## Finding the strain along [010] under uniaxial stress that gives BiSBr (Pnma) a set minimum direct gap

Which strain along [010] under uniaxial stress gives BiSBr (Pnma) a minimum direct gap of 2.263 eV, within 0.005 eV? Each run is an r2SCAN+D3(BJ) calculation in VASP. Only the settings 0, +1.2, +2.4 and +3.6 % are open for runs.

Run 1 at 0 % yields 2.374 eV. The first run used a setting at one end of the available range, and its value came out too high. Only settings on one side remain, so the next run uses +1.2 %. It gives 2.338 eV.

Drawing a straight line through the last two results gives about +3.7 %. +3.6 % is the nearest setting and yields 2.265 eV. That lies close enough to the target of 2.263 eV, and the search stops here after three runs.

All runs described above are listed below in the order in which they were made.

```
strain (%),minimum direct gap (eV)
0,2.374
1.2,2.338
3.6,2.265
```